Finding the biaxial strain in the (0001) plane that gives WMoSeS3 (P3m1) a set density

UPET 0.3.1 calculations with PET-MAD-S 1.6+D3(BJ) guide the search. The target is a density of 6.93 g/cm³ for WMoSeS3 (P3m1), within 0.02 g/cm³. We vary the biaxial strain in the (0001) plane. Only a fixed set of settings is available: -1, 0, +1 and +2 %.

At +1 % the calculation gives 6.68 g/cm³. Physics points the way here: stretching a crystal usually lowers its density. With the value too low, we pick 0 %. The result is 6.80 g/cm³. We draw a straight line through the last two results. It hits the target near -1.1 %. We run at -1 %, the closest setting, and get 6.92 g/cm³. This is close enough. We end the search here.